This section follows a search for the pressure that brings the mean nearest-neighbour distance of KNa2CuO2 (I4mm) to 2.112 Å, with a tolerance of 0.004 Å, based on PBEsol runs in VASP 6.6.1. Runs are available at 0, 4, 8 and 12 GPa and at no other settings, which means the setting in question can only be one of these.

At 8 GPa, the first value obtained is 2.063 Å. It is known that pressure usually brings the atoms closer together. With the current value too low, this pointed the search toward 0 GPa, and the run there gave 2.111 Å. The target of 2.112 Å is reached at 0 GPa, which gives 2.111 Å, after two runs.